This search asks at which share of Mo replaced by W the density of Mo (bcc) reaches 16.693 g/cm³, within 0.400 g/cm³. SevenNet-0 calculations in SevenNet 0.13.0 answer it. The data set contains runs at 0, 25, 50, 75 and 100 % only.

We start at 0 % and obtain 10.029 g/cm³. The search opens at the extreme setting, and the result falls short of the target. Settings on one side are all that is left, and the next run, at 25 %, yields 12.221 g/cm³. A straight line through the last two runs reaches the target at about 76 %. The nearest available setting is 75 %, which gives 16.643 g/cm³. The target, 16.693 g/cm³, is reached within the tolerance, and the search stops.